## Setting the volume per atom of MgGeP2 (I-42d) by adjusting the biaxial strain in the (100) plane

Which biaxial strain in the (100) plane brings the volume per atom of MgGeP2 (I-42d) to 22.178 Å³, give or take 0.050 Å³? The calculations below, done with HISS+SOC in the unnamed code, settle it. As for the grid, it covers -2, -1, 0, +1 and +2 % and nothing in between, since no other settings could be run.

A first run at 0 % yields 21.731 Å³. Given that stretching a crystal usually gives it more volume and that the result is too low, +1 % is next. That run returned 21.953 Å³. Linearly, the last two runs point to about +2.0 %. I used +2 %, the nearest setting, and got 22.167 Å³. That matches 22.178 Å³ within tolerance, so the search is done.